Which pressure puts the lattice parameter a of ZnCd3Se4 (Pm) at 6.719 Å, allowing 0.010 Å either way? Runs with Stillinger-Weber in LAMMPS 22 Jul 2025 provide the answer. Runs were possible at a fixed set of values, namely 0, 2, 4 and 8 GPa.

A first run at 0 GPa returns 6.871 Å.
A known effect guides the next step: pressure usually shortens the lattice parameters. The value so far is too high. So the search moves to 4 GPa. That run gives 6.720 Å.
It lies within the tolerance of the target. No further run is needed.